We now ask which of 11 crystals that contain lead has a minimum direct gap of 0.5 eV, within 0.1 eV. The minimum direct gap is calculated with MS2 in GPAW, one candidate at a time. The crystal structures used here had been relaxed beforehand with PBE. We already know the mean atomic mass of each crystal, and the table gives these values.

```
candidate  structure  mean atomic mass (u)
CsPbBr3         Amm2                115.96
Ba2TiPbO6       Amm2                 62.57
SiPbC2         P-4m2                 64.83
PbTiO3          Amm2                 60.61
Nb2PbO6           R3                 54.33
PbS        rock salt                119.63
Pb3Se2S        P-3m1                135.27
Ba2TiPbO6     P4/mmm                 62.57
RbPbIBr2      P4/mmm                115.88
Pb2ClOF         Cmme                 96.97
SiPbC2         I-42d                 64.83
```

To choose among the candidates, we use a trend seen in earlier results for crystals that contain lead: those with a higher mean atomic mass mostly show a smaller minimum direct gap.

The first candidate is Ba2TiPbO6 (Amm2), and its minimum direct gap comes out as 1.4 eV. We are above the target, and a crystal with a higher mean atomic mass comes next: Pb2ClOF, at 96.97 u. Its result is 2.7 eV. With Pb2ClOF, the value moved away from the target rather than towards it. The mean atomic mass alone does not settle the question, so the search continues. Since the value is too high, the next candidate should have a higher mean atomic mass. We take PbS, with 119.63 u, which gives 0.5 eV. With this, the target of 0.5 eV is met, and the search among the crystals ends.